Here the goal is a minimum direct gap of 1.5 eV, to within 0.1 eV, among 11 crystals that contain phosphorus. I did the calculations one by one with HSE06@PBE in GPAW. All geometries had been relaxed with PBEsol before I ran these calculations.

I started from the mean atomic mass, which is known for all candidates:

```
candidate	structure	mean atomic mass (u)
ZrP2S6	Fdd2	38.39
AlGaIn4As5P	Cm	80.13
Al4Ga2As5P	Cm	54.41
Al3In3As2P4	Cm	58.26
GaIn3P4	Pmm2	67.26
Al2GaP3	P3m1	36.10
Al4Sb3P	Pmm2	63.02
Al4AsP3	P-4m2	34.47
AlBSbP	P3m1	47.63
B4Sb2AsP	I-42m	49.08
BiPO4	Cmcm	50.66
```

I chose the next candidate using a trend from earlier results: for crystals that contain phosphorus, a higher mean atomic mass mostly means a smaller minimum direct gap.

I began with AlBSbP. Its minimum direct gap comes out at 1.9 eV.

With the value too high, the next candidate is BiPO4, with a higher mean atomic mass (50.66 u). It yields 5.5 eV.

That result for BiPO4 goes against the trend, so the mean atomic mass alone doesn't decide it. I continued from this point. Since the value is too high, the next choice is AlGaIn4As5P, whose mean atomic mass is higher at 80.13 u. The result is 0.8 eV.

To bring the value up, GaIn3P4 is chosen for its lower mean atomic mass (67.26 u). Result: 1.6 eV.

So this is the crystal I was looking for.